### Finding the share of Si replaced by Ge that gives Pd2Si (P-62m) a desired mean nearest-neighbour distance

To find out which share of Si replaced by Ge gives Pd2Si (P-62m) a mean nearest-neighbour distance of 2.477 Å, within 0.002 Å, we carry out a series of PBEsol calculations in the unnamed code. Calculations are available only at the following settings: 0, 33.3, 66.7 and 100 %.

A first calculation at 0 % yields 2.459 Å. The opening run was placed at the edge of the range of settings. Its result fell short of the target, which leaves only the settings on one side to explore. Moving to 66.7 % gives 2.478 Å.

The result at 66.7 %, 2.478 Å, is close enough to 2.477 Å, so we stop here after two runs. Exactly 2.477 Å would correspond, by interpolation between the runs, to about 63.2 %.